# Finding the biaxial strain in its plane at which CdSnSeS (single layer) reaches a target band gap

Calculations with LDA in Quantum ESPRESSO were used to determine the biaxial strain in its plane at which CdSnSeS (single layer) attains a band gap of 0.402 eV, within 0.030 eV. Each structure had been relaxed with PBEsol before the present calculations. Within this study, runs can be made at -1.6, -0.8, 0, +0.8 and +1.6 % and at no other setting.

Starting from +0.8 %, we obtain 0.731 eV. A second run at +1.6 %, made because the first value was too high and the direction not yet known, yields 0.827 eV. A straight line through the last two runs reaches the target at about -1.94 %. The nearest available setting, -1.6 %, gives 0.199 eV. Linear estimation from the last two results places the target near -0.57 %, so we ran -0.8 %, which yields 0.405 eV. This lies within the tolerance, and the search for 0.402 eV ended after four runs.

The runs described above are listed below in the order in which they were performed.

```
strain (%),band gap (eV)
0.8,0.731
1.6,0.827
-1.6,0.199
-0.8,0.405
```